Question: which of 12 crystals of space group I-4m2 has a longitudinal speed of sound of 3.4 km/s, within 0.1 km/s? The longitudinal speed of sound is calculated for one candidate at a time with PET-MAD-S 1.6 in UPET 0.3.1. Earlier calculations give the following mean nearest-neighbour distance for the candidates.

```
candidate	mean nearest-neighbour distance (Å)
LaLuV2O8	1.82
Mg5TeSe4	2.61
MgCd4Se5	2.63
Hg5SeS4	2.58
ScBSe3	2.33
WMoC	2.05
AlIn2P3	2.47
ZrBN2Cl	1.80
GaIn2P3	2.47
NbVC	2.04
Cd4HgSe5	2.66
Al2Ga2B3As7	2.25
```

Earlier results for crystals of space group I-4m2 show that a larger mean nearest-neighbour distance mostly goes with a lower longitudinal speed of sound. This guides the choice of the next candidate.

The first candidate, LaLuV2O8, gives 5.6 km/s.

The result is too high. The next candidate is ScBSe3, with a larger mean nearest-neighbour distance of 2.33 Å. It gives 5.4 km/s.

Since the value is above the target, Cd4HgSe5 follows, with its larger mean nearest-neighbour distance of 2.66 Å. It gives 3.4 km/s.

The target was 3.4 km/s, and this crystal meets it. Search stopped after three runs.